To find which of 9 films with (10-10) faces reaches a maximum atomic spin moment of 3.933 μB within 0.100 μB, the candidates are calculated one after another with VASP at the PBE level.

As a starting point, the density of states near the Fermi level of every candidate is available from earlier calculations, and these values are given in the following table.

| candidate | crystal structure | film | DOS within 0.2 eV of the Fermi level (states/eV per atom) |
|---|---|---|---|
| Ni(10-10) | – | 9 Å, Ni at the surface | 1.9 |
| NiPd(10-10) | R-3m | 3.9 Å | 1.7 |
| NiAu(10-10) | R-3m | 5.7 Å | 1.3 |
| MnCrSe2(10-10) | P-3m1 | 13.2 Å | 0.6 |
| Fe2Ni(10-10) | – | 10 Å, Fe at the surface | 1.1 |
| Co2Pd(10-10) | CdI2 type | 4.6 Å | 1.0 |
| Co(10-10) | P6_3/mmc | 8.6 Å | 1.0 |
| MnCdTe2(10-10) | P-3m1 | 3.7 Å | 0.4 |
| FeSe(10-10) | NiAs type | 13.3 Å | 1.1 |

The choice of candidates was guided by earlier results for films with (10-10) faces, in which a higher density of states near the Fermi level is mostly accompanied by a smaller maximum atomic spin moment. The search starts with Ni(10-10), for which the calculation gives 0.702 μB. Because the last value is too low, MnCrSe2(10-10) is chosen next for its lower density of states near the Fermi level of 0.6 states/eV per atom, yielding 4.001 μB. The crystal thus satisfies the requirement, and the search concluded after two runs.